A target minimum direct gap among sheets that contain tellurium

The task is to find a crystal with a minimum direct gap of 1.82 eV, within 0.05 eV, among 14 sheets that contain tellurium. Each candidate is calculated separately with LDA in CP2K.

The table below lists the mean nearest-neighbour distance of each candidate, as known from earlier calculations.

```
candidate	form	mean nearest-neighbour distance (Å)
Al2TeSe	2 layers	2.530
BiPTe2Se	single layer	2.835
Bi2Sb4Te3Se6	2 layers	2.861
PbBi2Te4	2 layers	3.090
MoTe2	4 layers	2.708
BiSb3Te5Se	single layer	2.947
ZnPbTe2	2 layers	2.706
GaIn5Te6	single layer	2.709
Sb2As2Te3Se3	single layer	2.614
PbSb2Te4	2 layers	3.056
Mo2TeSe3	2 layers	2.541
Bi2Te2S	single layer	2.947
As2Te2S	single layer	2.723
BiAs3Te4Se2	single layer	2.796
```

Among sheets that contain tellurium, a larger mean nearest-neighbour distance has in earlier results mostly gone together with a smaller minimum direct gap. The search draws on this tendency. A first calculation for Bi2Te2S gives a minimum direct gap of 1.25 eV. Too low a result points to a crystal with a smaller mean nearest-neighbour distance. The choice is As2Te2S, with 2.723 Å. It yields 1.04 eV. Contrary to the rule of thumb, As2Te2S takes the result further from the target. Other factors besides the mean nearest-neighbour distance must play a part. We go on. Since the value is too low, the next candidate should have a smaller mean nearest-neighbour distance. For Al2TeSe (2.530 Å), the result is 1.85 eV. With this result the target is met within the tolerance. This crystal is the answer, and the search took three runs.